This search goes through 11 crystals of space group R-3m for a mean nearest-neighbour distance of 2.829 Å, within 0.030 Å. PBE calculations in CP2K treat one candidate at a time. The mean atomic mass of each candidate is already known:

```
candidate  mean atomic mass (u)
MgCuO2                     30.0
NaYF4                      31.3
Zr2CO                      52.6
MgSiAs2                    50.6
YTlS2                      89.4
K2Al2SO3                   26.5
PtRh                      149.0
MgSiP2                     28.6
MgSn3S4                    63.6
Ta2C                      124.6
MgSiN2                     20.1
```

In earlier results for crystals of space group R-3m, mean atomic mass and mean nearest-neighbour distance mostly rise together. A candidate with a higher mean atomic mass is therefore expected to have a larger mean nearest-neighbour distance.

Starting with YTlS2 gives 2.885 Å.

Since the value is too high, MgSn3S4 is tried next for its lower mean atomic mass of 63.6 u. It gives 2.844 Å.

A match. Search finished after two runs.